GaN (zinc blende): setting the volume per atom by share of N replaced by P

Sought here is the share of N replaced by P that gives GaN (zinc blende) a volume per atom of 14.749 Å³ within 0.600 Å³. The values come from PET-MAD-S 1.6+D3(BJ) in UPET. Runs are possible only at 0, 25, 62.5, 75 and 100 %.

The search begins at 0 %, with a result of 11.270 Å³. Too low: that was the outcome of the first run, made at the end of the available range. With the search now confined to one side, 25 % is tried next and gives 13.239 Å³. By a linear estimate, the target lies at about 44 %. Running at the nearest setting, 62.5 %, yields 16.419 Å³. Closest to the target of 14.749 Å³ is 25 %, at 13.239 Å³, but it still lies outside the tolerance, as does the other neighbouring setting. The two settings, 25 % and 62.5 %, bracket the target. A straight line between their results meets it at about 43 %.